Calculations with PET-MAD-S 1.6 in UPET are used to find the biaxial strain in the (001) plane at which the volume per atom of Si3GeC2 (Cm) equals 13.05 Å³ to within 0.02 Å³. Within this work, runs are possible at -0.75, 0, +0.75 and +1.5 % and at no other settings.

Starting at 0 %, the calculation gives 13.18 Å³.

It is known that stretching a crystal usually gives it more volume. With the present value too high, the next run therefore uses -0.75 %, which yields 13.06 Å³.

With this value inside the tolerance, the search is complete after two runs.